A search among crystals of space group Pm-3m for a given transverse speed of sound: progress report

The question is which of 17 crystals of space group Pm-3m has a transverse speed of sound of 2.442 km/s, within 0.100 km/s. We calculate the transverse speed of sound with PET-OMAD-S in UPET 0.3.1, one candidate at a time.

The candidates and their known mean atomic mass are listed in the table.

```
candidate	mean atomic mass (u)
Rb4BrF3	59.8
KAg3Br4	85.3
MgPb3S4	96.8
Sc4Se3N	53.8
Na4H3I	27.7
TiGa3N4	39.1
CaB6	15.0
Na3AgBr4	62.1
CuAg3Br4	88.3
HgPb3F8	81.2
ZrTa3C4	85.3
Rb3LiI4	96.4
RbK3Br4	65.3
K8SeS3	40.7
Sr3SnTe4	111.5
LaSc3P4	49.7
Lu3InC	130.3
```

A useful guide comes from earlier results for crystals of space group Pm-3m: where the mean atomic mass is higher, the transverse speed of sound is mostly lower.

A first run for CuAg3Br4 yields 1.229 km/s. This falls short of the target. A candidate with a lower mean atomic mass is needed, and Rb4BrF3, with a mean atomic mass of 59.8 u, gives 1.807 km/s. Drawing a straight line through the last two results, we expect the target at a mean atomic mass of roughly 28.5 u. Na4H3I, with 27.7 u, is the nearest remaining candidate and gives 2.377 km/s. The result lies close enough to 2.442 km/s, which makes this crystal the one we wanted. The search ended after three runs.